Selecting a crystal by electron affinity from sheets that contain tungsten

Among 15 sheets that contain tungsten, which one reaches an electron affinity of 4.137 eV within 0.080 eV? PBE+D3(BJ) calculations in GPAW 26.7.0 test one candidate at a time.

Each candidate's band gap, as found in earlier calculations, appears in the table below.

| candidate | form | band gap (eV) |
|---|---|---|
| W2SeS3 | single layer | 1.8 |
| Cu2WS4 | single layer | 1.6 |
| NbWS4 | single layer | 0.0 |
| WMoS4 | single layer | 1.8 |
| V2WMoO10 | 2 layers | 0.2 |
| WSe2 | turned 180°, Se over a hollow | 1.4 |
| TiWMoS6 | single layer | 0.3 |
| W2MoSe2S4 | single layer | 1.7 |
| Au2WS4 | 2 layers | 0.9 |
| NbReWS6 | single layer | 1.4 |
| TaWS4 | single layer | 0.0 |
| W2MoS6 | single layer | 1.8 |
| WMo2Se4S2 | single layer | 1.6 |
| WS2 | parallel, S over S | 1.7 |
| WO2 | single layer | 1.4 |

For sheets that contain tungsten, earlier results link a larger band gap to a smaller electron affinity in most cases. The choice of the next candidate follows this trend.

1. For the first candidate, WSe2, the electron affinity comes out as 3.600 eV.
2. The result is too low. A crystal with a smaller band gap follows, Au2WS4 at 0.9 eV, and gives 4.187 eV.

This crystal meets the target of 4.137 eV within the tolerance and is the one that was looked for.